This section determines the pressure for which W2MoS6O3 (Cmmm) attains a mean nearest-neighbour distance of 2.1588 Å, to within 0.0007 Å, using MACE-MPA-0 calculations in MACE. The calculations are possible at the settings 0, 1, 2 and 3 GPa and at no others.

As a starting point, a run at 0 GPa yields 2.1643 Å.

Pressure usually brings the atoms closer together, as is known from physics. With the current value too high, this fixes the side on which the next setting lies, and 1 GPa was therefore run. Its result was 2.1589 Å.

This is close enough to the target to end the search, which took two runs in total.